InN (zinc blende): mean nearest-neighbour distance against biaxial strain in the (001) plane

Which biaxial strain in the (001) plane brings the mean nearest-neighbour distance of InN (zinc blende) to 2.1553 Å, within 0.0007 Å? PBEsol calculations in VASP 6.6.1 give the answer. Runs are possible only at -3, -2, -1 and 0 %.

At 0 %, the first run gives 2.1603 Å. Because stretching a crystal usually moves its atoms apart, a value that is too high points to −1 % as the next setting. It gives 2.1556 Å. The target, 2.1553 Å, is reached within tolerance, so the search ends here after two runs.